A crystal with a chosen ionisation energy among films that contain tellurium

Among 11 films that contain tellurium, we look for a crystal whose ionisation energy equals 4.275 eV within 0.040 eV. Each candidate is calculated in turn with PBEsol in Quantum ESPRESSO.

For each candidate, the mean nearest-neighbour distance is known from earlier calculations and appears in the table below.

```
candidate          crystal structure    film  mean nearest-neighbour distance (Å)
Sc2GeTe4(100)                  I-4m2   8.7 Å                               2.7891
Cd3HgTe3Se(11-20)                R3m   9.1 Å                               2.7125
SrTe(110)                  rock salt   7.0 Å                               3.2537
Pb2TeS(11-20)                   R-3m   4.4 Å                               2.7811
CdAg2SiTe4(100)                I-42m  12.5 Å                               2.6066
Hg2TeS(11-20)                    R3m   4.4 Å                               2.5452
InAuTe2(11-20)                   R3m   4.5 Å                               2.6980
Zn5TeSe3S(010)                  Imm2   8.0 Å                               2.3852
Zn6Te5Se(100)                     C2  12.7 Å                               2.5339
Ge5Te2Se2S(11-20)                R3m   4.0 Å                               2.5703
Pb5TeS4(110)                    I4/m  20.1 Å                               2.8171
```

Among films that contain tellurium, a larger mean nearest-neighbour distance mostly goes with a lower ionisation energy in earlier results. We use this trend to choose the next candidate.

The first candidate, Sc2GeTe4(100), gives 4.708 eV.

The value exceeds the target, and we choose Pb5TeS4(110), whose mean nearest-neighbour distance is larger at 2.8171 Å. It gives 4.282 eV.

This crystal meets the requirement, and no further candidates need checking.